## Search over strain along [0001] under uniaxial stress for a target mean nearest-neighbour distance in LiCrO2 (R-3m)

Sought here is the strain along [0001] under uniaxial stress at which LiCrO2 (R-3m) attains a mean nearest-neighbour distance of 2.0245 Å, within 0.0005 Å, as calculated with PBEsol in VASP. For this search, the permitted settings are -1.6, -0.8, 0, +0.8 and +1.6 % and no others.

The first run, at 0 %, gives 2.0230 Å. So far the value is too low. Since stretching a crystal usually moves its atoms apart, the next setting lies on the side that corrects this, and +1.6 % gives 2.0282 Å. Drawing a straight line through the last two results puts the target near +0.46 %, so the next run is at +0.8 %. It gives 2.0256 Å. The search ends without a match. Between 0 % and +0.8 %, which are neighbours among the available settings, the target of 2.0245 Å is bracketed, yet both results miss the tolerance. The nearer one belongs to +0.8 % (2.0256 Å), and linear interpolation puts the target at about +0.46 %.

In the table that follows, each run is given in the order in which it was performed.

| strain (%) | mean nearest-neighbour distance (Å) |
|---|---|
| 0 | 2.0230 |
| 1.6 | 2.0282 |
| 0.8 | 2.0256 |